Below, 12 crystals of four elements are examined one at a time until one has a formation energy within 0.10 eV/atom of −2.42 eV/atom. Each formation energy is calculated with PBEsol in VASP. Each candidate's mean atomic mass is known in advance and appears in the table below.

| candidate | structure | mean atomic mass (u) |
|---|---|---|
| TaNbMo2As8 | Cm | 89 |
| Mn3HgTe3S | P3m1 | 98 |
| ScTi2AgO6 | I-42m | 34 |
| ZnPbSeS | P4/mmm | 96 |
| La2TaSbO8 | Cm | 59 |
| Zn2Al3GaO8 | Cm | 29 |
| Zr3Al3Cu2Pd | P-62m | 65 |
| ZrHfSe2S2 | C2 | 82 |
| Cs3CdPb2F9 | P-3m1 | 73 |
| LiAlSi2O6 | C2/c | 19 |
| Mg3ZnSi2O8 | P-3m1 | 23 |
| Al2Ga2InP5 | I-4m2 | 46 |

We rely on a trend seen in earlier results for crystals of four elements. Those with a higher mean atomic mass mostly have a higher formation energy.

For the first candidate, ZrHfSe2S2, the formation energy comes out as −1.07 eV/atom.

The value is too high, which points to a lower mean atomic mass. The next choice, Al2Ga2InP5 at 46 u, yields −0.42 eV/atom.

With Al2Ga2InP5 the value moved the wrong way, despite its mean atomic mass. Other factors matter too, and the search goes on. Since the result exceeds the target, the next choice is Mg3ZnSi2O8, whose mean atomic mass of 23 u is lower. It yields −2.64 eV/atom.

Drawing a straight line through the last two results, we expect the target near a mean atomic mass of 25 u. Zn2Al3GaO8, with 29 u, is the nearest remaining candidate and gives −2.36 eV/atom.

This is the crystal we were looking for, and the search ends here.